Selecting among crystals that contain aluminium by effective electron mass

Goal: an effective electron mass of 0.178 mₑ, within 0.010 mₑ, among 9 crystals that contain aluminium. Candidates are calculated singly with PBEsol in SIESTA. The crystal structures had been relaxed with LDA before these calculations. From earlier calculations, the candidates have the following minimum direct gaps:

\begin{tabular}{lrr}
\hline
candidate & structure & minimum direct gap (eV) \\
\hline
Sc3AlInN5 & R3m & 1.574 \\
Al3BP4 & R3m & 1.218 \\
AlGa4InN6 & Cm & 1.766 \\
Al2GaInO6 & P-3m1 & 2.947 \\
AlGa4As5 & Cm & 0.983 \\
Al3BAs4 & R3m & 0.565 \\
TaAlSi2O8 & I-4m2 & 4.329 \\
LaYAl2O6 & P-3m1 & 3.795 \\
Ga3AlN4 & P3m1 & 2.572 \\
\hline
\end{tabular}

Guide for the search: in earlier results for crystals that contain aluminium, a larger minimum direct gap mostly came with a larger effective electron mass.

First comes LaYAl2O6, whose effective electron mass is 0.405 mₑ. The value exceeds the target. A crystal with a smaller minimum direct gap is next, Al2GaInO6 with 2.947 eV, and it gives 0.290 mₑ. A straight line through the last two points reaches the target at a minimum direct gap near 2.121 eV. Closest among the rest is AlGa4InN6, with 1.766 eV, giving 0.176 mₑ. Its value matches the target of 0.178 mₑ within the tolerance, so this is the crystal we were looking for.